To find which of 8 crystals of space group P4/m that contain carbon reaches a formation energy of -0.179 eV/atom to within 0.020 eV/atom, candidates were calculated in turn using MACE-MPA-0 as implemented in MACE 0.3.16. Values of the volume per atom from earlier calculations are available for all candidates and are given in the table.

| candidate | volume per atom (Å³) |
|---|---|
| LaYB4C4 | 10.8 |
| CaHfB4C4 | 9.4 |
| LaNdB4C4 | 11.2 |
| CaTaB4C4 | 9.0 |
| CaTiB4C4 | 9.3 |
| LaScB4C4 | 10.3 |
| CaZrB4C4 | 9.6 |
| CaMnB4C4 | 10.3 |

Among crystals of space group P4/m that contain carbon, a larger volume per atom has in earlier results mostly gone with a lower formation energy, which served as a guide in choosing the next candidate.

The first candidate is LaNdB4C4, whose formation energy comes out as -0.485 eV/atom. The result lies below the target, and the search moves to a smaller volume per atom. For CaZrB4C4 (9.6 Å³) the calculation yields -0.323 eV/atom. The value being too low, the search turns to CaTaB4C4, which has a smaller volume per atom (9.0 Å³). Its calculated value is -0.068 eV/atom. From the last two results, a linear estimate points to a volume per atom of about 9.3 Å³. Among the crystals not yet calculated, CaTiB4C4 lies nearest, at 9.3 Å³, and gives -0.191 eV/atom. Its result meets the target of -0.179 eV/atom within the tolerance, which identifies it as the crystal sought.